Finding a crystal with a chosen effective electron mass among crystals that contain gallium

Here 12 crystals that contain gallium are checked one at a time for an effective electron mass of 0.589 mₑ, to within 0.020 mₑ, using rev-vdW-DF2 in VASP.

Earlier calculations give the band gap for each candidate:

```
candidate        band gap (eV)
GaSb3Te2S4 (Cm)           0.47
GaBN2 (Amm2)              2.71
GaSeBr7 (Pc)              1.99
GaIn3Se3S (Cm)            0.33
Ga2BiBr (R3m)             0.55
GaInS3 (Cmc2_1)           1.52
ScGa2BN4 (P3m1)           1.92
Ga3In5S8 (Cm)             0.77
Ga4Se3S (Cm)              0.85
GaB2N3 (C2/m)             2.23
GaInS2 (R3m)              0.82
GaIn3S4 (P3m1)            0.65
```

For crystals that contain gallium, the band gap and the effective electron mass have mostly risen together in earlier results. So we pick candidates with that in mind.

We start with Ga4Se3S and get 0.123 mₑ. That is too low, so next is a crystal with a larger band gap. This is GaInS3, at 1.52 eV, and it gives 0.186 mₑ. The last result sits below the target. Next comes GaB2N3, with its larger band gap of 2.23 eV, and it gives 0.597 mₑ. That fits the target of 0.589 mₑ. The crystal is found after three runs.